## Which of the crystals that contain arsenic has the wanted maximum atomic spin moment

The task is to pick from 16 crystals that contain arsenic the one whose maximum atomic spin moment is 3.0 μB, to within 0.2 μB. Each candidate in turn is calculated with PBE+U, using VASP. We already know the volumes per atom from earlier calculations. They are:

| candidate | structure | volume per atom (Å³) |
|---|---|---|
| Co2BiAsO6 | Cmcm | 13.7 |
| Al2Fe2As2O9 | Pbam | 12.8 |
| Gd2RhAs3 | Pnma | 22.5 |
| K2FeAs2O7 | P-42_1m | 17.6 |
| CrAsO4 | Pnma | 11.9 |
| Eu2Ag8As | Amm2 | 22.5 |
| Li5Ni3As4O16 | Pm | 10.9 |
| CaMn2As2O10 | Fddd | 12.4 |
| KCr3As5O19 | Cm | 15.3 |
| CoCuAsO4 | Cmcm | 11.5 |
| Mg2VAs2O9 | I4cm | 14.8 |
| Eu4Ir7As6 | Im-3m | 18.6 |
| Na4Eu2GeAs4 | Cc | 27.3 |
| Ni3AsO4F3 | R3 | 15.0 |
| Mn2CrAsO7 | Cm | 12.7 |
| Rb2Co2As2O7 | Imm2 | 19.6 |

A guide for crystals that contain arsenic: when the volume per atom is larger, the maximum atomic spin moment is mostly larger. Earlier results show this. The first calculation, for Eu4Ir7As6, gives a maximum atomic spin moment of 6.7 μB. The value is too high. Next comes Li5Ni3As4O16, whose volume per atom is smaller, at 10.9 Å³. It gives 1.8 μB. A linear estimate from the last two points gives a volume per atom of about 12.8 Å³. Of those left, Al2Fe2As2O9 comes nearest, with 12.8 Å³. It gives 4.3 μB. With a straight line through the last two results, we expect the target near a volume per atom of 11.8 Å³. We take CrAsO4 (11.9 Å³) and get 2.9 μB. That matches the target of 3.0 μB. The search ends here.